The question is which of these 11 films that contain iridium has a density of states near the Fermi level of 0.713 states/eV per atom, within 0.040 states/eV per atom. The density of states near the Fermi level is calculated with PBE in GPAW, one candidate at a time. Earlier calculations already provide the mean nearest-neighbour distance of all candidates:

| candidate | crystal structure | film | mean nearest-neighbour distance (Å) |
|---|---|---|---|
| PtIrGe2(010) | Pmc2_1 | 6.3 Å | 2.44 |
| CoIrSiGe(100) | P2_1 | 13.9 Å | 2.34 |
| YIrC2(010) | Amm2 | 11.6 Å | 1.85 |
| Ir2P(111) | antifluorite | 9.7 Å | 2.40 |
| Co4Ir(001) | C2/m | 10.7 Å | 2.47 |
| Rh2Ir(11-20) | CdI2 type | 5.4 Å | 2.57 |
| IrTe2(10-10) | CdI2 type | 10.2 Å | 2.60 |
| TiIrSi2(010) | Pmc2_1 | 4.7 Å | 2.44 |
| IrO2(100) | rutile | 11.4 Å | 1.97 |
| IrRu(11-20) | WC type | 9.6 Å | 2.61 |
| NiIrRu2Ge2(001) | P-4m2 | 6.2 Å | 2.62 |

The choice follows a trend seen in earlier results for films that contain iridium: those with a larger mean nearest-neighbour distance mostly have a higher density of states near the Fermi level as well.

The first candidate is IrRu(11-20), with a density of states near the Fermi level of 1.414 states/eV per atom. That is too high, so the next pick has a smaller mean nearest-neighbour distance: CoIrSiGe(100), with 2.34 Å. It gives 0.694 states/eV per atom. With this result inside the tolerance, the search is complete after two runs.